Finding the strain along [100] under uniaxial stress that gives CoAg3 (Pmm2) the wanted uniaxial stress

The aim here is to find the strain along [100] under uniaxial stress at which CoAg3 (Pmm2) has a uniaxial stress of -4.777 GPa, within 0.400 GPa. The calculations use EAM in LAMMPS. Keep in mind that results exist only at -3, -1.5, +1.5 and +3 %.

A first calculation at +1.5 % comes out at 1.724 GPa.

The value so far is too high. Since more stretching needs more tensile stress, the next setting to try is -1.5 %, which gives -2.145 GPa.

Going by a straight line through the last two runs, the target should be at about -3.5 %. Running at the nearest setting, -3 %, gives -4.715 GPa.

It is within the tolerance, so the search is done after three runs.

To keep track, the runs above are listed again in the table, in the same order in which they were made.

```
strain (%)	uniaxial stress (GPa)
1.5	1.724
-1.5	-2.145
-3	-4.715
```